This workflow looks for the isotropic strain that brings the shortest interatomic distance of WC (P-6m2) to 2.271 Å, with a tolerance of 0.005 Å. The calculations use PBE in the unnamed code. Runs are available only at the following settings: -3, -2.5, -2, -1.5, -1, -0.5, 0, +0.5, +1, +1.5, +2, +2.5 and +3 %.

Starting at -0.5 %, the calculation returns 2.196 Å. The current result is too low. Since stretching the lattice lengthens the bonds, the next setting is chosen on the side that corrects this, which is +0.5 %. It gives 2.218 Å.

A straight line through the last two runs reaches the target at about +2.91 %. The nearest available setting is +3 %, which gives 2.274 Å. The search is complete after three runs, because this value is within the tolerance.